Among 10 crystals of space group R3c, one with a bulk modulus of 173.47 GPa, within 2.00 GPa, is sought. Calculations use SevenNet-l3i5 in SevenNet 0.13.0, one candidate per run. The mean nearest-neighbour distance of each candidate is known from earlier calculations and is listed below.

| candidate | mean nearest-neighbour distance (Å) |
|---|---|
| TiAlO3 | 1.915 |
| ZrNiO3 | 2.068 |
| LiTaO3 | 1.960 |
| Au3AsSe3 | 2.472 |
| MnSnO3 | 2.088 |
| HfNiO3 | 2.046 |
| AlInO3 | 1.948 |
| GdGaO3 | 2.034 |
| RuBiO3 | 2.129 |
| CoNiO3 | 1.923 |

Among crystals of space group R3c, a larger mean nearest-neighbour distance has mostly gone with a lower bulk modulus in earlier results. The search uses this to choose candidates.

The first candidate is TiAlO3, with a bulk modulus of 209.44 GPa. To bring the value down, GdGaO3 (mean nearest-neighbour distance 2.034 Å, so larger) is tried: 129.56 GPa. A straight line through the last two results puts the target at a mean nearest-neighbour distance of about 1.969 Å. Closest among those left is LiTaO3 (1.960 Å), which gives 120.28 GPa. The result for LiTaO3 moved away from the target, against the rule of thumb. Mean nearest-neighbour distance is not the only factor. CoNiO3 follows, chosen for its smaller mean nearest-neighbour distance of 1.923 Å. Result: 174.37 GPa. With this result inside the tolerance, this crystal is the answer. The search ends.